Tuning the minimum direct gap of GaAlAs2 (P-4m2) by biaxial strain in the (110) plane

We search for the biaxial strain in the (110) plane at which the minimum direct gap of GaAlAs2 (P-4m2) reaches 0.915 eV within 0.008 eV, computing each run with PBE in VASP. The setup permits runs at -3, -1.5, 0, +1.5 and +3 %. No intermediate or further settings enter the calculation.

We begin with a run at 0 %. It gives 0.853 eV. Too low. A single run gives no direction, so we add a run at +1.5 %, which yields 0.655 eV. The value moves away from the target, so we reverse direction and run at -1.5 %. We obtain 0.892 eV. We keep the direction and extend it to -3 %. The result is 0.911 eV. The value falls within the tolerance. We stop the search.

The table that follows gives the complete list of runs, ordered as we perform them.

\begin{tabular}{lr}
\hline
strain (\%) & minimum direct gap (eV) \\
\hline
0 & 0.853 \\
1.5 & 0.655 \\
-1.5 & 0.892 \\
-3 & 0.911 \\
\hline
\end{tabular}